### Electron affinity of GeSe (Pnma) as a function of number of layers

The aim is to find the number of layers at which GeSe (Pnma) has an electron affinity of 3.24 eV, within 0.01 eV. The electron affinity is calculated with HSE06@PBE in GPAW. The geometries were taken from an earlier relaxation with rVV10. Calculations are available only at 1, 2, 3 and 4 layers.

The first run, at 2 layers, gives 3.40 eV. This lies above the target, and the direction is not yet known. The second run, at 1 layer, gives 3.24 eV. This meets the target of 3.24 eV within the tolerance, and no further runs are needed.